# Search over pressure for a target effective hole mass of TaVO5 (Pm)

The aim is to find the pressure at which TaVO5 (Pm) has an effective hole mass of 1.916 mₑ to within 0.007 mₑ. Each run is an r2SCAN+rVV10 calculation in VASP. Structure relaxation had been done beforehand with r2SCAN. Calculations are available only at 0, 1.5, 3 and 4.5 GPa.

A first calculation at 3 GPa returns 1.870 mₑ.

The result falls short of the target. A run at 1.5 GPa shows which way to move, giving 1.915 mₑ.

This meets the target within the tolerance, which ends the search.